For AlIn2Sb2N (I-4m2), the biaxial strain in the (001) plane is sought at which the mean nearest-neighbour distance equals 2.454 Å to within 0.001 Å. The runs are done with PBEsol in CP2K 2026.2. The available settings are limited to -3, -2, -1 and 0 %.

The search starts at 0 %, which gives 2.462 Å.

It is known that stretching a crystal usually moves its atoms apart. The value so far being too high, -1 % was chosen next and gave 2.454 Å. This is within the tolerance. The search ends after two runs.